# Band gap among crystals of space group R3

This section looks for a band gap of 3.14 eV, to within 0.10 eV, among 8 crystals of space group R3. The band gap of each candidate is computed separately with LDA in the unnamed plane-wave code.

Values of the volume per atom for all candidates were available from earlier calculations and are collected below.

```
candidate       volume per atom (Å³)
Ga2In2N3F3                      13.1
Ga2In2As3F3                     21.7
Ga2In2P3F3                      19.7
Ga2In2Sb3F3                     21.2
NaTaNbCuO6                      11.0
Na2Li2Ta3NbO12                  10.9
Ga2In2Bi3F3                     22.5
Si11Ge                          19.8
```

Since earlier results for crystals of space group R3 mostly pair a larger volume per atom with a smaller band gap, the candidates are chosen accordingly.

1. For the first candidate, Si11Ge, the band gap comes out as 0.27 eV.
2. Being below the target, this calls for a smaller volume per atom. Na2Li2Ta3NbO12, at 10.9 Å³, gives 3.30 eV.
3. Joining the last two results by a straight line gives about 11.4 Å³ as the volume per atom for the target. NaTaNbCuO6, with 11.0 Å³, is nearest among those left and gives 0.87 eV.

For the target of 3.14 eV, the computed values and the search rule place the required volume per atom between 10.9 Å³ and 11.0 Å³. No remaining candidate has volume per atom in this range, so the search was stopped after three runs. The nearest value obtained was 3.30 eV, for Na2Li2Ta3NbO12.